Target: a refractive index of 2.92, with a tolerance of 0.05. Candidates: 12 crystals of space group P3m1. Each is calculated in turn with PBEsol in VASP. From earlier calculations, the minimum direct gap of each candidate is already known:

<table>
<tr><th>candidate</th><th>minimum direct gap (eV)</th></tr>
<tr><td>CsTiTlF6</td><td>4.2</td></tr>
<tr><td>Al2CS</td><td>2.2</td></tr>
<tr><td>La2YAlO6</td><td>2.9</td></tr>
<tr><td>Zn4SiGeO8</td><td>1.9</td></tr>
<tr><td>BeCd2S3</td><td>1.5</td></tr>
<tr><td>ScB3N4</td><td>1.9</td></tr>
<tr><td>B3AsP2</td><td>2.6</td></tr>
<tr><td>Zn3BeTe4</td><td>1.6</td></tr>
<tr><td>NaLi5Sb2</td><td>1.4</td></tr>
<tr><td>Mg4TiSiO8</td><td>4.5</td></tr>
<tr><td>LuAl3N4</td><td>2.9</td></tr>
<tr><td>Al2GaP3</td><td>2.0</td></tr>
</table>

Among crystals of space group P3m1, a larger minimum direct gap has mostly gone with a lower refractive index in earlier results, and this guides which candidate we try. The first candidate is BeCd2S3, with a refractive index of 2.46. Because the result is too low, NaLi5Sb2 is calculated next. Its minimum direct gap of 1.4 eV is smaller, and it yields 2.89. This is the crystal we were looking for, so the search ends here.